# Tuning the shortest interatomic distance of GaN (zinc blende) through the uniaxial strain along z

We determine, through calculations with r2SCAN in the unnamed plane-wave code, the uniaxial strain along z at which the shortest interatomic distance of GaN (zinc blende) equals 1.932 Å within 0.001 Å. Runs were possible at -3, -2.5, -2, -1.5, -1, -0.5 and 0 % and at no other settings, which limits the question to these points.

We begin at 0 %, which yields 1.948 Å.

The value so far was too high. Because stretching a crystal usually moves its atoms apart, the next run used -1 %, which gave 1.941 Å.

Drawing a straight line through the last two results places the target near -2.29 %. The run at -2.5 %, the nearest possible setting, gives 1.932 Å.

This meets the target of 1.932 Å within the tolerance, and the search stops.